Using VASP 6.6.1 with PBE, we determine the biaxial strain in the (0001) plane at which the strain normal to the plane of AlN (wurtzite) comes to 1.02 %, allowing a tolerance of 0.10 %. Runs are limited to -2, -1, +1 and +2 %, and no intermediate settings are available.

Starting at −1 %, we obtain 0.54 %.

Physically, a crystal that is stretched in a plane usually gets thinner across it. As the value so far is too low, the next run was made with −2 %, which yields 1.05 %.

This lies within the tolerance, and the search is complete after two runs in total.